Screening crystals of space group P-3m1 for a given Young's modulus

Using UPET with PET-OMat-S, we calculate the Young's modulus of one candidate at a time until one of the 12 crystals of space group P-3m1 comes within 10 GPa of 44 GPa. The following table gives the mean nearest-neighbour distance for each candidate, as obtained in earlier calculations.

```
candidate	mean nearest-neighbour distance (Å)
CaMg2N2	2.23
ZrHfNbN3	2.25
CrGeTe2	2.91
TiWSe2	2.59
ZrTa5C6	2.24
LuY2Cd3	3.20
AlIn2As3	2.77
Ti4BS2N	2.26
Au5Pd3Sn8	2.80
YScInN3	2.34
Hf2Ti4CN	2.35
HfCrN2	2.17
```

Among crystals of space group P-3m1, a larger mean nearest-neighbour distance has mostly gone with a lower Young's modulus in earlier results. This tells us where to look first.

Our first calculation is for YScInN3, with a result of 235 GPa. That is too high, so we turn to a crystal with a larger mean nearest-neighbour distance: Au5Pd3Sn8, with 2.80 Å. It gives 45 GPa. This result agrees with 44 GPa within the tolerance, and the search ends with this crystal after two runs.